The aim was to find which of 11 films that contain oxygen had an electron affinity of 6.46 eV, within 0.20 eV. The electron affinity was calculated for one candidate at a time with LAK in VASP 6.6.1. The crystal structures had been relaxed with r2SCAN before these calculations. The table below records the band gap of each candidate, taken from earlier calculations.

```
candidate     crystal structure    film  band gap (eV)
YAsO4(001)               I4_1/a  11.1 Å          4.697
AlAgO2(010)              Pna2_1   6.9 Å          1.370
MgBi2O6(100)           P4_2/mnm   9.7 Å          0.976
Nb2O5(110)                 C2/m  11.0 Å          2.849
HfSnO4(110)              I4_1md   4.8 Å          2.959
In2O3(0001)                R-3c  12.1 Å          1.984
Mg5ZnO6(010)               Cmmm  12.7 Å          2.957
Ag2O(111)                 Pn-3m  10.9 Å          0.657
TaAlO4(110)              I4_1md   4.6 Å          4.409
CaSO4(100)                 Cmcm   3.5 Å          5.751
NbInO4(001)                P2/c  10.3 Å          3.229
```

The choice of candidates followed a trend seen in earlier results for films that contain oxygen: where the band gap was larger, the electron affinity was mostly smaller.

The first calculation, for MgBi2O6(100), returned 7.24 eV. The result lay above the target. The next candidate, In2O3(0001), had a larger band gap (1.984 eV) and gave 4.48 eV. A straight line through the two latest results set the target near a band gap of 1.261 eV, so AlAgO2(010), at 1.370 eV, was calculated next. It gave 4.71 eV. The search ended without a match. Based on the results so far and the rule that guided the search, the wanted crystal was expected to have a band gap between 0.976 eV and 1.370 eV, but no untried candidate fell in that range. The closest result was that of MgBi2O6(100), at 7.24 eV.